## Solving for the share of Y replaced by Ti at which YN (rock salt) reaches a target bulk modulus

At which share of Y replaced by Ti does the bulk modulus of YN (rock salt) come to 192.3 GPa, within 7.0 GPa? We answer this with PBEsol calculations in Quantum ESPRESSO 7.5. The search is limited to the settings 0, 25, 75 and 100 %.

The search begins at 75 %. This gives 249.6 GPa.

Too high. A single run cannot show the direction. The next run is at 0 %. It yields 171.6 GPa.

A straight line through the last two runs reaches the target at about 20 %. The nearest available setting is 25 %. It gives 190.4 GPa.

The result is close enough to 192.3 GPa. No further run is needed.